Biaxial strain in the (111) plane and the strain normal to the plane of Si (diamond)

In this example, runs with PET-OMAD-S in UPET are made at different settings of biaxial strain in the (111) plane until the strain normal to the plane of Si (diamond) lies within 0.100 % of -0.988 %. Runs can be carried out at -2, -1, +1 and +2 %, and at no other setting.

The search starts at +1 %. The result there is -0.516 %.
The current value is too high, and a crystal that is stretched in a plane usually gets thinner across it. Accordingly, +2 % is chosen next. It gives -1.036 %.
This is within the tolerance, so the search ends.